This protocol describes a search for the thickness of a film with (11-20) faces at which the band gap of CdO (wurtzite) equals 0.888 eV within 0.040 eV. All runs use r2SCAN in VASP. The crystal structures had been relaxed with PBEsol before these calculations. The runs can only be carried out at the following settings: 3.6, 5.4, 7.2 and 9.1 Å.

Run 1 is made at 7.2 Å. Result: 1.017 eV. That is too high. With one run we cannot tell which way to go, so a second run is made at 5.4 Å. It gives 1.179 eV. That moved away from the target, so the next run is at 9.1 Å, on the other side. Result: 0.876 eV. This lies within the tolerance around the target of 0.888 eV, so the search ends after three runs.